Selecting among crystals that contain hafnium by formation energy

The task is to find which of 13 crystals that contain hafnium has a formation energy of −0.792 eV/atom, within 0.100 eV/atom. The formation energy is computed with PBEsol in VASP 6.6.1, one candidate at a time.

The candidates and their known mean atomic mass are listed below.

```
candidate	structure	mean atomic mass (u)
HfSnO4	P2_1/c	60.2
Hf4Ni4Ge3Sn	P-43m	107.1
HfMoCN	P4/mmm	75.1
Ca2HfO4	I4/mmm	46.1
HfTiN2	P3m1	63.6
ZrHf3Si4	Pmm2	92.4
ZrHfCu	I4mm	111.1
Hf3V2N5	R-3m	70.7
ZrHfSi2O8	P422	37.8
Hf3TiN4	P-6m2	79.9
Hf5Cd	P-62m	167.5
HfTi2TaO8	Imm2	48.6
HfNb2CN2	P-3m1	67.4
```

Among crystals that contain hafnium, a higher mean atomic mass has mostly gone with a higher formation energy in earlier results, and this guides which candidate to try next. The calculation for Hf5Cd, our first candidate, returns 0.024 eV/atom. That is above the target, so the next candidate should have a lower mean atomic mass: Hf4Ni4Ge3Sn, whose mean atomic mass is 107.1 u. It gives −0.755 eV/atom. This crystal meets the target of −0.792 eV/atom within the tolerance, so it is the one we were looking for, found after two runs.